This section searches 10 crystals that contain selenium for one with a maximum zone-centre phonon frequency without LO shift of 519.75 cm⁻¹ within 10.00 cm⁻¹. Each candidate's maximum zone-centre phonon frequency without LO shift is calculated in turn with PET-MAD-S 1.6, using UPET 0.3.1. The candidates and their mean nearest-neighbour distance, as obtained in earlier calculations, are tabulated below.

| candidate | structure | mean nearest-neighbour distance (Å) |
|---|---|---|
| Be2Cd2Te3Se | R3m | 2.4694 |
| MgCdHgSe3 | P3m1 | 2.6219 |
| Ca2TeSe | R3m | 2.8997 |
| Mg3Te2Se | C2/m | 2.8477 |
| Mg6TeSe3S2 | Pm | 2.5261 |
| Cd3TeSeS | P3m1 | 2.6325 |
| Cd6TeSe2S3 | P4/mmm | 2.7564 |
| Zn3Be2Te4Se | Imm2 | 2.5054 |
| Sb3Se2S | P-3m1 | 2.9176 |
| ZnHgTeSe | P3m1 | 2.5624 |

The choice is guided by earlier results for crystals that contain selenium, in which a larger mean nearest-neighbour distance usually accompanies a lower maximum zone-centre phonon frequency without LO shift.

First to be calculated is Mg3Te2Se, with a maximum zone-centre phonon frequency without LO shift of 300.57 cm⁻¹. The result lies below the target. The next choice, Mg6TeSe3S2, has a smaller mean nearest-neighbour distance of 2.5261 Å and gives 351.34 cm⁻¹. Since the result is below the target, Be2Cd2Te3Se is chosen next for its smaller mean nearest-neighbour distance of 2.4694 Å. Its result is 516.05 cm⁻¹. This meets the target of 519.75 cm⁻¹ to within tolerance, and the search among the crystals ends.